# Screening crystals that contain potassium by band gap

Which of 14 crystals that contain potassium comes to a band gap of 5.5 eV, within 0.2 eV, is found by calculating the candidates one after another with SCAN in VASP. Before these calculations, each structure was relaxed with another method, r2SCAN.

Each candidate comes with a known mean atomic mass, as listed here.

\begin{tabular}{lr}
\hline
candidate & mean atomic mass (u) \\
\hline
Rb2KAsF6 (Fm-3m) & 39.9 \\
K2TaVO6 (P4/mmm) & 40.6 \\
K5NaSe3 (P-62m) & 50.6 \\
KSbS2 (C2/c) & 56.2 \\
K2SeOF4 (Cmcm) & 31.1 \\
KInTeS (Pmm2) & 78.4 \\
KCoF3 (P4/mmm) & 31.0 \\
K2SeBr6 (Fm-3m) & 70.7 \\
KBe2BO3F2 (R32) & 17.1 \\
K3NaSe2O8 (P-3m1) & 30.4 \\
K2SnI6 (Fm-3m) & 106.5 \\
KLaSn2O6 (I-42m) & 51.1 \\
K4MgAsP (R3m) & 40.9 \\
KHf2AlO6 (P4/mmm) & 51.9 \\
\hline
\end{tabular}

For crystals that contain potassium, earlier results suggest a useful rule: where the mean atomic mass is higher, the band gap is mostly smaller. This helps decide which candidate to try.

1. We start with KBe2BO3F2. Its band gap is 6.9 eV.
2. Too high, so we move to a higher mean atomic mass. The choice is K2SeOF4, whose mean atomic mass is 31.1 u, and its result is 5.5 eV.

This result is within the tolerance, and so this crystal is the answer to the search.